## Finding the biaxial strain in the (0001) plane that gives Hf2Ta3V2C7 (R3m) the wanted mean nearest-neighbour distance

Using PBEsol in Quantum ESPRESSO 7.5, we look for the biaxial strain in the (0001) plane at which Hf2Ta3V2C7 (R3m) has a mean nearest-neighbour distance of 2.21 Å, give or take 0.01 Å. The workflow supports runs at -1.2, 0, +1.2 and +2.4 % and at no other settings.

At +1.2 %, the first run gives 2.19 Å.

The value so far is too low. Since stretching a crystal usually moves its atoms apart, the next setting to try is +2.4 %, which gave 2.21 Å.

That falls within the tolerance, which finishes the search after two runs.